This section determines the pressure required for NiPtSiGe (Pm) to reach a lattice parameter c of 5.81 Å within 0.01 Å. All runs were performed in VASP 6.6.1 at the SCAN level. Calculations are available only at 0, 5, 10 and 15 GPa.

The first run, at 0 GPa, gave 5.89 Å. It is known that pressure usually shortens the lattice parameters. Because the current value is too high, 10 GPa was chosen next, and it yielded 5.76 Å. Joining the last two results by a straight line puts the target at roughly 6.2 GPa. At 5 GPa, the nearest available setting, the result was 5.82 Å. The required value of 5.81 Å is reproduced within the tolerance. No further settings were tried.